### Searching among crystals of space group C2 for a chosen minimum direct gap

This search runs through 12 crystals of space group C2, one calculation at a time, until one has a minimum direct gap of 0.66 eV, within 0.10 eV. All calculations use PBEsol in Quantum ESPRESSO 7.5.

Here is the mean nearest-neighbour distance for each candidate, as found in earlier calculations.

| candidate | mean nearest-neighbour distance (Å) |
|---|---|
| MgCu2GeSe2S2 | 2.3122 |
| Al2B3N5 | 1.6406 |
| CdHg2Te3 | 2.7466 |
| CdHg2Se3 | 2.5391 |
| GeC3O8 | 1.4059 |
| TiWO5 | 1.8412 |
| Rb2GePbO4 | 2.1183 |
| Hf2CO6 | 1.6202 |
| K2Hg3Sn2S8 | 2.4925 |
| Al2GaIn2As5 | 2.4909 |
| Ti2SnO6 | 1.8184 |
| AlGa2As2P | 2.3959 |

Among crystals of space group C2, a larger mean nearest-neighbour distance has mostly gone together with a smaller minimum direct gap in earlier results, and the search makes use of this.

Starting with CdHg2Se3, we find a minimum direct gap of 0.79 eV.

Too high, so we move to a larger mean nearest-neighbour distance. The choice is CdHg2Te3, whose mean nearest-neighbour distance is 2.7466 Å, and its result is 0.60 eV.

The value now falls within the accepted range around the target, so this is the crystal the search was after.